We want the volume per atom of CaSnB2O6 (R-3) to equal 10.341 Å³, within 0.060 Å³. The setting we vary is the pressure. Each run is a PET-OMAD-S calculation in UPET. Keep in mind that only a few settings are available. They are 0, 4, 8, 12 and 16 GPa.

Let us start with 0 GPa. The result is 10.988 Å³.

The current value is too high. Here the physics helps, since pressure lowers the volume per atom. The next setting is therefore 4 GPa. It gives 10.635 Å³.

A linear estimate from the last two runs points to about 7.3 GPa. We cannot use that exact value. The closest setting is 8 GPa, and it gives 10.340 Å³.

We have hit the target within the tolerance. The search is over.